Finding a crystal with the wanted minimum optical phonon frequency among crystals of space group P3m1

This page follows a search among 8 crystals of space group P3m1 for a minimum optical phonon frequency of 38.64 cm⁻¹, within 3.00 cm⁻¹. Each candidate gets its own PBEsol+D3 calculation in SIESTA.

Previous calculations supply the volume per atom for all candidates. We list them here.

\begin{tabular}{lr}
\hline
candidate & volume per atom (Å³) \\
\hline
Al2CS & 15.29 \\
GaInP2 & 22.67 \\
Cd4TeS3 & 25.86 \\
AlInBiP & 28.36 \\
GaInN2 & 13.43 \\
Zn3Te2Se & 26.10 \\
GaInAs2 & 25.43 \\
Al2SbAs & 25.98 \\
\hline
\end{tabular}

The choice of candidates follows earlier results for crystals of space group P3m1, in which those with a larger volume per atom mostly show a lower minimum optical phonon frequency.

Our first calculation, for Zn3Te2Se, yields 29.15 cm⁻¹. Too low, so we pick GaInAs2, with a smaller volume per atom of 25.43 Å³, and get 40.55 cm⁻¹. So this crystal is the one we look for, found after two runs.